Biaxial strain in the (110) plane and the density of La4Rh3 (I-43d): locating a target value

The task is to find the biaxial strain in the (110) plane at which La4Rh3 (I-43d) has a density of 7.690 g/cm³. A deviation of 0.005 g/cm³ is allowed. Each run is a calculation with PBE, done in GPAW. A calculation is possible at 0, +0.5, +1 and +1.5 %, but at no other setting.

We start at +1 %. The result is 7.725 g/cm³. We have a value that is too high. It is known that stretching a crystal usually lowers its density. This points to +1.5 % as the next setting. That run gives 7.691 g/cm³. This meets the target of 7.690 g/cm³ within the tolerance. The search took two runs.